Goal: a minimum direct gap of 6.2 eV, with a tolerance of 0.1 eV. Candidates: 12 crystals that contain zinc. Method: PBE0@PBE in GPAW 26.7.0, one crystal per run. These calculations used structures already relaxed with PBE.

For all candidates, the mean atomic mass is available beforehand:

| candidate | structure | mean atomic mass (u) |
|---|---|---|
| ZnBeTeSe | P3m1 | 70.2 |
| ZnHgPb6Se8 | P2/m | 133.8 |
| MgZn5O6 | P-4m2 | 37.3 |
| ZnCdSn2O6 | R3 | 51.1 |
| MgZnIn4O8 | F-43m | 48.4 |
| MgZnSe2 | R3m | 61.9 |
| MgZnCdO3 | Imm2 | 41.7 |
| ZnSiO3 | Ibam | 28.3 |
| ZnSe | zinc blende | 72.2 |
| Zn2GeSnO6 | R3 | 41.8 |
| MgZn5O6 | P31m | 37.3 |
| ZnCd3Se3S | Pm | 83.9 |

Earlier results for crystals that contain zinc show that a higher mean atomic mass mostly goes with a smaller minimum direct gap. This guides the choice. The first candidate is MgZnIn4O8. Its minimum direct gap comes out as 3.7 eV. To bring the value up, the next candidate has a lower mean atomic mass: ZnSiO3 (28.3 u). It returns 6.2 eV. That matches 6.2 eV within the tolerance, so this is the crystal.